This memo records a search among 12 crystals that contain lanthanum for a density of states near the Fermi level of 1.77 states/eV per atom within 0.03 states/eV per atom, calculating one candidate at a time with PBE in Quantum ESPRESSO 7.5. For each candidate, volume per atom is already available from earlier calculations:

| candidate | structure | volume per atom (Å³) |
|---|---|---|
| LaPd2As2 | I4/mmm | 20.0 |
| La2Pb | P6_3/mmc | 33.4 |
| La2CuRuSb4 | P-4m2 | 25.5 |
| LaGa2Pd | Cmmm | 21.7 |
| LaYNi2S6 | P4/mmm | 18.4 |
| RbLaRu2O6 | P4/mmm | 12.6 |
| La2InAgSb4 | P-4m2 | 28.2 |
| LaAl2 | cubic Laves | 22.5 |
| LaZn | CsCl type | 26.5 |
| LaHg2 | P6/mmm | 27.0 |
| LaZnAg | P-6m2 | 23.9 |
| LaRu2As2 | I4/mmm | 19.3 |

The choice of candidate follows a trend seen in earlier results for crystals that contain lanthanum. There, a larger volume per atom mostly comes with a higher density of states near the Fermi level. First run: LaAl2, giving 0.64 states/eV per atom. To raise the value, a crystal with a larger volume per atom is taken: La2InAgSb4, at 28.2 Å³. Its result is 0.43 states/eV per atom. Contrary to expectation, the result for La2InAgSb4 moved away from the target. This shows that the volume per atom does not account for everything. The search continues from here. Since the value falls short of the target, La2Pb is chosen next for its larger volume per atom of 33.4 Å³. Result: 1.79 states/eV per atom. The target of 1.77 states/eV per atom is met by this crystal, and the search stops here.